## Density of SrNb3C6 (R3m) as a function of share of Nb replaced by Ta

Problem: at which share of Nb replaced by Ta does the density of SrNb3C6 (R3m) reach 5.6 g/cm³, within 0.2 g/cm³? Calculations with PBE in the unnamed code answer this. Only the following settings are available for calculation: 0, 33.3, 66.7 and 100 %.

First run: 66.7 %, result 8.1 g/cm³. Too high, direction unknown. Second run at 100 %: 9.3 g/cm³. The step was in the wrong direction. At 0 %, on the other side, the value is 5.7 g/cm³. The deviation from the target 5.6 g/cm³ is within the tolerance. The search ends here.